The question addressed is at which biaxial strain in the (111) plane the mean nearest-neighbour distance of ZnO (zinc blende) comes to 1.9944 Å, within 0.0008 Å. It is answered with PBE calculations in CP2K 2026.2. Runs are possible only at the following settings: -1.5, -1, -0.5 and 0 %.

The first run, at 0 %, gives 2.0052 Å. Because stretching a crystal usually moves its atoms apart, and the value so far is too high, the search was moved to -1 %. A value of 1.9968 Å was found. The last two runs, joined by a straight line, point to about -1.29 %. The nearest setting that can be used is -1.5 %, where 1.9930 Å is found. No setting gives a result within the tolerance. The target of 1.9944 Å lies between the results for the neighbouring settings -1.5 % and -1 %, but neither is close enough. The closest is -1.5 %, with 1.9930 Å. A straight line between the two results reaches 1.9944 Å at about -1.32 %.

All runs described above are listed below in the order in which they were made.

```
strain (%)  mean nearest-neighbour distance (Å)
0                                        2.0052
-1                                       1.9968
-1.5                                     1.9930
```